The aim is to find the biaxial strain in the (0001) plane that brings the volume per atom of NaS (P6_3/mmc) to 23.8 Å³ with a tolerance of 0.1 Å³. Calculations are carried out at the PBE level in SIESTA. The settings considered here are limited to 0, +1, +2 and +3 %.

A first run is performed at 0 % and gives 22.7 Å³. The present value is too low. Because stretching a crystal usually gives it more volume, the appropriate next setting is +2 %, and this yields 23.4 Å³. From a linear estimate through the last two points, the target should lie at roughly +3.1 %. At +3 %, the closest available setting, we obtain 23.8 Å³. Agreement with 23.8 Å³ is thus achieved within the tolerance, concluding the search after three runs.